The question for TiTaSiC (R3m) is at which pressure its Fermi velocity reaches 4.401 ×10⁵ m/s, within 0.007 ×10⁵ m/s. We answer it with PBE calculations in GPAW 26.7.0. Keep in mind that the calculations can only be done at 0, 1.5, 3, 4.5 and 6 GPa.

Starting point: 6 GPa, which gives 4.505 ×10⁵ m/s.

Run one was already at the end of the range, and the value was too high. That leaves one direction to go, so the next run used 4.5 GPa. Result: 4.470 ×10⁵ m/s.

A linear estimate from the last two points puts the target near 1.5 GPa, so we run the closest setting, 1.5 GPa, and get 4.396 ×10⁵ m/s.

The search ends here, since this is within the tolerance. Total: three runs.